Which of 12 crystals that contain tungsten has a basal-plane phonon-limited resistivity at 300 K of 4.81 μΩ cm, to within 1.00 μΩ cm? Each candidate is calculated in turn with r2SCAN in the unnamed plane-wave code. Earlier calculations give the following Fermi velocity for the candidates:

| candidate | structure | mean Fermi velocity (×10⁵ m/s) |
|---|---|---|
| TaW2Mo | P4/mmm | 8.050 |
| W2SiC | P-6m2 | 5.147 |
| WMoC2 | P-3m1 | 3.682 |
| WMo3 | P4/mmm | 4.942 |
| Nb2W | I4/mmm | 5.376 |
| WMoB | P3m1 | 6.107 |
| TiNbAlW | P4mm | 2.757 |
| W2Mo | P-3m1 | 8.357 |
| TaWMo | I4mm | 8.240 |
| TiW2 | CdI2 type | 3.794 |
| WP | NiAs type | 7.228 |
| Ti2InW | P4/mmm | 3.603 |

Candidates are picked using a trend seen in earlier results for crystals that contain tungsten, where a higher Fermi velocity mostly goes with a lower basal-plane phonon-limited resistivity at 300 K.

The search starts with Ti2InW, which gives 32.09 μΩ cm.

The value is above the target. The next candidate has a higher Fermi velocity: WP, at 7.228 ×10⁵ m/s, which gives 28.43 μΩ cm.

As the result is too high, the search moves to a higher Fermi velocity, choosing W2Mo (8.357 ×10⁵ m/s). This gives 5.25 μΩ cm.

This crystal is therefore the one that was looked for, and no further candidates need checking.